Screening crystals that contain selenium by band gap

We now seek, among 8 crystals that contain selenium, a crystal with a band gap of 1.3 eV, allowing 0.1 eV. The band gap is obtained with HSE06 in PySCF for one candidate after another. All crystal structures were first relaxed with a different method, namely PBEsol, and then used in these calculations. The table below gives the mean atomic mass of each candidate, which is known beforehand.

```
candidate   structure  mean atomic mass (u)
CaSe        rock salt                  59.5
BiSbTe2Se2         Cm                 124.0
K2Ag2TeSe        P4mm                  83.4
HgPbSe2          P3m1                 141.4
NbCu3Se4        P-43m                  74.9
SrSe        rock salt                  83.3
CdHgTeSe         P3m1                 129.9
Cd3Te2Se        I-4m2                 111.9
```

In earlier results for crystals that contain selenium, the crystals whose mean atomic mass is higher mostly have a band gap that is smaller. This trend guides the choice. The search starts with CdHgTeSe. Its band gap is 0.2 eV. The result lies below the target. We therefore turn to a crystal with a lower mean atomic mass, namely Cd3Te2Se (111.9 u), and obtain 1.2 eV. With this, the crystal that matches the target of 1.3 eV has been found.